Candidates for a given refractive index among crystals of three elements

Among 15 crystals of three elements, a crystal with a refractive index of 1.598, within 0.030, is sought. Candidates are calculated one after the other with r2SCAN in the unnamed plane-wave code. Below, the candidates are listed together with their minimum direct gap, known from earlier calculations.

<table>
<tr><th>candidate</th><th>structure</th><th>minimum direct gap (eV)</th></tr>
<tr><td>CaClF</td><td>P6_3/mmc</td><td>6.23</td></tr>
<tr><td>RbBiF6</td><td>R-3</td><td>3.95</td></tr>
<tr><td>LiNbO3</td><td>R3c</td><td>4.08</td></tr>
<tr><td>Ba2GeO4</td><td>I4/mmm</td><td>3.57</td></tr>
<tr><td>TiGeO4</td><td>P6_3mc</td><td>4.86</td></tr>
<tr><td>TiZnO3</td><td>R-3</td><td>3.51</td></tr>
<tr><td>ThSO</td><td>P4/nmm</td><td>1.53</td></tr>
<tr><td>ZrGeO4</td><td>I4_1/a</td><td>4.73</td></tr>
<tr><td>KNbO3</td><td>R3m</td><td>3.67</td></tr>
<tr><td>VAg3O4</td><td>C2/c</td><td>1.48</td></tr>
<tr><td>SrZn2O3</td><td>Immm</td><td>2.53</td></tr>
<tr><td>Li4HN</td><td>I4_1/a</td><td>2.85</td></tr>
<tr><td>Cd2SiO4</td><td>I4/mmm</td><td>2.67</td></tr>
<tr><td>Tl2SiF6</td><td>Fm-3m</td><td>5.37</td></tr>
<tr><td>AlGa5N6</td><td>P3m1</td><td>2.61</td></tr>
</table>

Among crystals of three elements, a larger minimum direct gap has mostly been found together with a lower refractive index in earlier results. The choice of the next candidate is guided by this.

A first calculation was made for ThSO, giving 2.589. Since the result was too high, Tl2SiF6 was chosen next for its larger minimum direct gap of 5.37 eV. A value of 1.594 was obtained. The target of 1.598 is met by this crystal, so the search is ended here.